Calculations with MACE-MPA-0 in MACE 0.3.16 were used to determine the thickness of a film with (100) faces at which the mean nearest-neighbour distance of Mg4ZnO5 (C2/m) reaches 1.886 Å, within 0.008 Å. No settings other than 4.3, 8.6, 12.9 and 17.2 Å were considered in the calculations.

First, a run at 8.6 Å is performed, giving 1.994 Å. The result lies above the target. To find the direction, a second run is performed at 17.2 Å, which yields 2.050 Å.

The last step went the wrong way, so 4.3 Å, on the other side, is taken next. It gives 1.882 Å. The deviation from the target is within the tolerance. The search was therefore closed.